A search among crystals that contain hafnium for a target formation energy

Among 10 crystals that contain hafnium, one with a formation energy of −1.61 eV/atom within 0.04 eV/atom is sought. Candidates are calculated one after the other with PET-OMAD-S using UPET 0.3.1.

The mean nearest-neighbour distance of each candidate is known from earlier calculations and is listed in the following table.

```
candidate  structure  mean nearest-neighbour distance (Å)
HfGeSe        P4/nmm                               2.7141
Hf2PC           R-3m                               2.3923
HfWC2         P4/mmm                               2.2188
Hf3Ta2N5        C2/m                               2.1995
HfPdSiP       P4/nmm                               2.5860
HfTa3N4         R-3m                               2.1931
HfSi5N8        F-43m                               1.8592
HfTiGe2         Pmma                               2.6820
Hf5Nb             Cm                               3.0333
HfTaN2         P-3m1                               2.2389
```

Among crystals that contain hafnium, a larger mean nearest-neighbour distance has generally been found to accompany a higher formation energy in earlier results. The selection of candidates is guided accordingly.

Starting with HfGeSe, the calculated formation energy is −1.03 eV/atom. To lower the result, a candidate with a smaller mean nearest-neighbour distance is selected, namely Hf2PC (2.3923 Å). It yields −1.16 eV/atom. This value is too high, so a crystal with a smaller mean nearest-neighbour distance is considered next: Hf3Ta2N5, whose mean nearest-neighbour distance is 2.1995 Å. It gives −1.61 eV/atom. The result matches the target of −1.61 eV/atom within the tolerance, so this crystal is identified as the one sought.